Finding the thickness of a hydrogen-capped film with (111) faces that gives C (diamond) a chosen band gap

PBEsol calculations in GPAW are used to find the thickness of a hydrogen-capped film with (111) faces at which the band gap of C (diamond) equals 2.899 eV to within 0.008 eV. Runs are available at 6.2, 8.2, 10.3 and 12.3 Å and at no other settings.

The first run, at 8.2 Å, gives 2.840 eV.

That is below the target. To learn which way to go we need a second point, and at 10.3 Å the result is 2.787 eV.

That moved away from the target. We therefore try 6.2 Å, on the opposite side, and get 2.895 eV.

That is within the tolerance, and the search stops here, after three runs in total.

Each of the runs above appears in the table below, in the order it was made.

```
thickness (Å)  band gap (eV)
8.2                    2.840
10.3                   2.787
6.2                    2.895
```